Lattice parameter b of ZrHf2TiO8 (Cm) as a function of pressure

The task is to find the pressure at which the lattice parameter b of ZrHf2TiO8 (Cm) reaches 3.9293 Å, within 0.0020 Å. PBEsol calculations in Quantum ESPRESSO 7.5 provide the answer. The available runs cover 0, 2, 4 and 8 GPa and no settings in between.

At 0 GPa, the first run yields 3.9473 Å.

The current result is too high, and pressure usually shortens the lattice parameters. The search therefore tries 2 GPa next and obtains 3.9375 Å.

A straight line through the last two runs reaches the target at about 3.7 GPa. The nearest available setting is 4 GPa, which gives 3.9285 Å.

That meets the target of 3.9293 Å within the tolerance, and the search stops.